The search asks which of 8 crystals that contain phosphorus has a transverse speed of sound of 3.5 km/s, within 0.1 km/s. The transverse speed of sound is calculated with r2SCAN in VASP, one candidate at a time.

Values of the mean nearest-neighbour distance for all candidates, taken from earlier calculations, appear in the following table.

| candidate | mean nearest-neighbour distance (Å) |
|---|---|
| Al2GaInP4 (P-4m2) | 2.3934 |
| Al4AsP3 (I-42m) | 2.3800 |
| MgSiP2 (I-42d) | 2.3228 |
| B4PN3 (P-43m) | 1.6656 |
| Al3GaSbAs2P (Pm) | 2.4416 |
| In4As3P (Amm2) | 2.6040 |
| Al3SbAsP (Cm) | 2.4434 |
| ZrPN3 (Amm2) | 1.7301 |

Since earlier results for crystals that contain phosphorus show that those with a larger mean nearest-neighbour distance mostly have a lower transverse speed of sound, the mean nearest-neighbour distance served as a guide in choosing the next candidate.

The search starts with Al4AsP3, whose transverse speed of sound comes out at 4.3 km/s. The result is too high. A crystal with a larger mean nearest-neighbour distance is chosen next, namely Al3SbAsP, with 2.4434 Å, and the calculation gives 3.4 km/s. This crystal is therefore the one the search was looking for, found after two runs.